We look for a crystal among 12 crystals that contain nitrogen with a minimum direct gap of 5.02 eV, to within 0.10 eV. Each candidate is calculated separately, using HSE06 in VASP. The crystal structures were relaxed beforehand with r2SCAN+D3(BJ), a different method from the one used for these values.

To guide the choice, here is the mean atomic mass of every candidate, known before the search.

| candidate | structure | mean atomic mass (u) |
|---|---|---|
| Al3B5N8 | P-6m2 | 15.4 |
| AlB3N4 | P-6m2 | 14.4 |
| B2PN | P-6m2 | 16.7 |
| AlB2N3 | R32 | 15.1 |
| AlB7N8 | Fmm2 | 13.4 |
| CuH4C5SN3 | P2_1 | 14.4 |
| AlB3N4 | Pmm2 | 14.4 |
| AlGa2N3 | P-3m1 | 34.7 |
| ZrNCl | R-3m | 46.9 |
| Al3B5N8 | Amm2 | 15.4 |
| Al2GaB3N6 | P-6m2 | 20.0 |
| ScH4NF4 | I4/mcm | 13.9 |

For crystals that contain nitrogen, earlier results suggest that the minimum direct gap is mostly smaller when the mean atomic mass is higher. The choice of candidates follows this trend.

1. The first candidate is AlB3N4 (Pmm2), and its minimum direct gap comes out as 4.28 eV.
2. That is too low, so the next candidate has a lower mean atomic mass: AlB7N8, with 13.4 u. It gives 5.08 eV.

This crystal therefore meets the target of 5.02 eV, and the search is complete after two runs.